A value of the pressure is looked for at which the density of TaVO5 (I4mm) lies within 0.01 g/cm³ of 4.48 g/cm³. The calculations are done in VASP 6.6.1 with PBEsol. For this question, the settings at which runs can be carried out are 0, 2, 4 and 6 GPa, and no others.

The first run is made at 0 GPa, and a value of 4.36 g/cm³ is obtained. A value that is too low has been obtained. As pressure raises the density, the next run is made at 2 GPa. This run yields 4.42 g/cm³. A straight line through the last two runs reaches the target at about 4.0 GPa. The nearest setting available is 4 GPa, where 4.48 g/cm³ is obtained. The target is therefore met within the tolerance, and the search ends here after three runs.

A complete list of the runs, in the order in which they were made, is given below.

```
pressure (GPa)	density (g/cm³)
0	4.36
2	4.42
4	4.48
```